Which number of layers gives CdBr2 (R-3m) a minimum direct gap of 3.99 eV, within 0.02 eV? Calculations with HSE06@PBE in GPAW 26.7.0 will tell us. Just so it's clear where the structures come from, they had been relaxed with r2SCAN+D3(BJ) beforehand, not with the method used for these values. The runs available to us cover 1, 2, 3 and 5 layers, and nothing in between.

The first run, at 3 layers, gives 4.08 eV. Too high, then. With a single point there's no telling which direction helps, so we try 2 layers and get 4.18 eV. Going that way made it worse, so we switch to 5 layers, on the other side, and get 4.00 eV. Close enough to 3.99 eV, and the search ends after three runs.

Here are all the runs from above, listed in the order they were done.

| layers | minimum direct gap (eV) |
|---|---|
| 3 | 4.08 |
| 2 | 4.18 |
| 5 | 4.00 |